The task is to find the pressure that brings the mean nearest-neighbour distance of Si (Cmcm) to 2.339 Å, within 0.004 Å. Calculations with PET-MAD-S 1.6 in UPET answer it. We restrict the search to 0, 2, 4, 6 and 8 GPa, since the setup allows runs at these settings only.

We start at 0 GPa and get 2.350 Å. The result so far is too high. Since pressure usually brings the atoms closer together, the search moves to 2 GPa, which gives 2.330 Å. The search ends without a match. Settings 0 GPa and 2 GPa are neighbours and enclose 2.339 Å, yet both miss the tolerance. Of the two, 2 GPa gives the closer value, 2.330 Å, and a linear estimate places the target near 1.1 GPa.